**Which of the crystals of space group Cm that contain phosphorus reaches a wanted shear modulus**

Using PBEsol in Quantum ESPRESSO, I calculate the shear modulus of 10 crystals of space group Cm that contain phosphorus one at a time until one gives 101.7 GPa within 3.0 GPa.

The table gives the formation energy of each candidate, taken from earlier calculations.

| candidate | formation energy (eV/atom) |
|---|---|
| AlGa2SbP2 | -0.31 |
| NbAsP | -0.67 |
| Al6SbAs4P | -0.39 |
| AlGa2AsP2 | -0.42 |
| Al3SbAsP | -0.35 |
| Al4As3P | -0.46 |
| AlIn2AsP2 | -0.30 |
| B2PN | -0.39 |
| In3SbAsP | -0.14 |
| AlGa2P2N | -0.47 |

I chose candidates with this in mind: among crystals of space group Cm that contain phosphorus, earlier results show that the shear modulus is mostly lower where the formation energy is higher.

My first calculation is for AlIn2AsP2 and gives 34.2 GPa.

Since the value is below the target, I choose Al4As3P, whose formation energy is lower at -0.46 eV/atom. Its result is 39.6 GPa.

To bring the value up, I pick NbAsP, with a lower formation energy (-0.67 eV/atom), and get 103.7 GPa.

With this result, the search is complete. This is the crystal I was after.